Finding the share of N replaced by Si that gives GaIn3N4 (Pm) a chosen lattice parameter c

The question here is which share of N replaced by Si sets the lattice parameter c of GaIn3N4 (Pm) to 6.5298 Å, within 0.0300 Å, and we answer it with LDA calculations in VASP 6.6.1. Calculations are possible at 0, 6.25, 12.5 and 25 % and at no intermediate or further settings.

The first run, at 12.5 %, gives 6.2160 Å. The result falls short of the target, but one run alone does not indicate the direction. A second run at 0 % gives 5.9391 Å.

A straight line through the two latest results crosses the target near 26.7 %. We therefore calculate at 25 %, the nearest setting, and get 6.5419 Å. The result of 6.5419 Å at 25 % satisfies the target, and we end the search after three runs.